This section seeks the biaxial strain in the (001) plane that brings the volume per atom of SrCaTi2O6 (I-42m) to 11.680 Å³ within 0.050 Å³, using a series of optB88-vdW calculations in CP2K 2026.2. The set of settings at which calculations were possible is limited to -4.5, -3, -1.5 and 0 %.

The search begins at 0 %, where the value obtained is 11.779 Å³. Given that the present result is too high, and given that stretching a crystal usually gives it more volume, the appropriate next setting is −3 %. It gives 11.337 Å³.

The results at −3 % and 0 % lie on either side of the target, so the next run is placed between them, at −1.5 %. It gives 11.550 Å³. No setting satisfies the requirement. The target, 11.680 Å³, falls between the results obtained with the neighbouring settings −1.5 % and 0 %, and neither is within the tolerance. Setting 0 % comes nearest, with 11.779 Å³. Interpolating linearly between the two gives approximately −0.6 %.